Question: at what strain along [11-20] under uniaxial stress is the transverse strain of CaCdGeP2 (P6_3mc) equal to -0.43 %, within 0.06 %? Method: SevenNet-l3i5 calculations with SevenNet. Only the settings -2, -1, +1 and +2 % are available for runs.

Start with -2 %: the result is 0.62 %. The current value is too high. Since a crystal that is stretched in one direction usually shrinks across it, we choose +1 %, and the result is -0.30 %.

Right direction, but not far enough. The next run, at +2 %, gives -0.60 %. The target of -0.43 % lies between the results for +1 % and +2 %, yet both miss the tolerance. We therefore report +1 %, the closer one, with -0.30 %. Drawing a line between the two results, we would reach the target near +1.4 %.